The aim is to establish, by rigid-ion Morse calculations in LAMMPS, the pressure at which the density of AlCuO2 (R-3m) equals 5.334 g/cm³ to within 0.010 g/cm³. Calculations can only be run at the following settings: 0, 2, 4, 6 and 8 GPa.

At 2 GPa the result is 5.228 g/cm³.

With the current result too low, the search moves to 4 GPa, because pressure raises the density. The new value is 5.284 g/cm³.

Drawing a straight line through the two most recent results puts the target near 5.8 GPa. At 6 GPa, the closest available setting, the result is 5.339 g/cm³.

That is within tolerance. The required setting is 6 GPa, giving 5.339 g/cm³ against a target of 5.334 g/cm³, found in three runs.

A complete record of the runs, in order of execution, is given in the table below.

```json
[
  {"pressure (GPa)": 2, "density (g/cm³)": 5.228},
  {"pressure (GPa)": 4, "density (g/cm³)": 5.284},
  {"pressure (GPa)": 6, "density (g/cm³)": 5.339}
]
```